**Density of MgTi2NiO6 (R3) as a function of pressure**

Sought here is the pressure at which MgTi2NiO6 (R3) attains a density of 4.501 g/cm³, within 0.010 g/cm³, as calculated with rigid-ion Morse in LAMMPS 22 Jul 2025. Only the following settings are available for the runs: 0, 2.5, 5 and 7.5 GPa.

With the first setting, 5 GPa, the value is 4.475 g/cm³. Because pressure raises the density, a value that is too low calls for a move toward 7.5 GPa. The run there gives 4.531 g/cm³. Neither 5 GPa nor 7.5 GPa comes within the tolerance, although their results enclose 4.501 g/cm³ and no setting lies between them. Of the two, 5 GPa is closer, with 4.475 g/cm³. Interpolating linearly gives about 6.2 GPa as the point where 4.501 g/cm³ would be reached.